The aim is to find the biaxial strain in the (0001) plane at which Al3Ga2BN6 (P31m) has a band gap of 3.429 eV, to within 0.030 eV. Runs are made with SCAN in VASP. Before these calculations, the structures had been relaxed with PBEsol. The available settings are -2, -1, 0, +1 and +2 %. Runs at other values are not possible.

We start at 0 % and obtain 3.829 eV. Too high. One run alone does not tell which way to move, so a second run follows at +2 %, giving 3.414 eV. The result falls within the tolerance. No further runs are needed. If the runs are interpolated, the value 3.429 eV is reached at roughly +1.93 %.